The task is to find which of 13 indium-doped crystals has a change in volume per atom of 3.4 %, within 0.1 %. The change in volume per atom is calculated for one candidate at a time with MACE-MPA-0 in MACE. Values of distance to the site's neighbours for each candidate, from earlier calculations, are listed below.

| candidate | crystal structure | defect | mean distance to neighbours (Å) |
|---|---|---|---|
| La2SiO5 | P2_1/c | In-doped, cell of 32 atoms | 2.048 |
| AuPdSn8 | C222 | In-doped, cell of 30 atoms | 3.000 |
| AgSn2 | fluorite | In-doped, cell of 24 atoms | 2.953 |
| MgZn2S3 | R3m | In-doped, cell of 48 atoms | 2.502 |
| SrTiO3 | cubic perovskite | In-doped, cell of 40 atoms | 2.817 |
| CoCl2 | I-42d | In-doped, cell of 30 atoms | 2.435 |
| Zr3GeO8 | Cmmm | In-doped, cell of 48 atoms | 2.194 |
| ZnAg6Si | Pmm2 | In-doped, cell of 32 atoms | 2.967 |
| GeSn3O8 | Cmmm | In-doped, cell of 24 atoms | 2.153 |
| ZnCdPt2 | P4/mmm | In-doped, cell of 32 atoms | 2.921 |
| Rb2KCrF6 | Fm-3m | In-doped, cell of 40 atoms | 2.095 |
| IrRuSi2 | P4/mmm | In-doped, cell of 32 atoms | 2.854 |
| CdZnS2 | P-4m2 | In-doped, −1.5% biaxial strain in the (001) plane, cell of 32 atoms | 2.509 |

Earlier results show that changes in volume per atom of indium-doped crystals mostly fall as their distances to the site's neighbours rise. The choice of candidates follows this.

The search starts with In-doped ZnAg6Si, which gives 1.7 %. The result falls short of the target. The next candidate has a smaller distance to the site's neighbours: In-doped MgZn2S3 (2.502 Å), which gives 0.6 %. For In-doped MgZn2S3, the value shifted in the wrong direction. The distance to the site's neighbours therefore does not determine the result alone, and further candidates are needed. Since the value is below the target, In-doped La2SiO5 is chosen next for its smaller distance to the site's neighbours of 2.048 Å. It yields 3.4 %. This meets the target of 3.4 %, so the search ends with this crystal after three runs.